This part of the report searches 16 crystals that contain potassium for one with a bulk modulus of 119.7 GPa, within 6.0 GPa, and the bulk modulus of each candidate is calculated in turn with MACE-MPA-0 in MACE. The formation energy of each candidate is already known from earlier calculations and is listed in the table below.

| candidate | structure | formation energy (eV/atom) |
|---|---|---|
| KTlI2 | P4/mmm | −1.156 |
| KInP2O7 | C2 | −2.293 |
| K2TaBiO6 | Fm-3m | −2.027 |
| KLaTiRuO6 | P4mm | −2.530 |
| KSrIn3P4 | P-43m | −0.108 |
| KLaZnH6 | P3m1 | −0.316 |
| KScZr2O6 | Amm2 | −3.145 |
| KTe2O6 | Fd-3m | −1.345 |
| KBa2Ta3O9 | P-3m1 | −2.962 |
| KLiTi4O8 | F-43m | −2.816 |
| KAg2PS4 | I-42m | −0.491 |
| KLi2AuO2 | Ama2 | −1.187 |
| K2Si2O5 | I4_1/a | −2.678 |
| KSn2BiO6 | P4/mmm | −1.608 |
| K2AgBi | Cmcm | −0.344 |
| K2BrCl | P4/mmm | −1.895 |

Among crystals that contain potassium, previous results suggest that when the formation energy is higher, the bulk modulus is mostly lower, so this relation was used to select candidates. Starting with K2BrCl, the bulk modulus comes out as 16.1 GPa. This is too low, so the next candidate should have a lower formation energy: KScZr2O6, with a formation energy of −3.145 eV/atom, which gives 121.0 GPa. That is within the tolerance, which identifies this crystal as the one being searched for.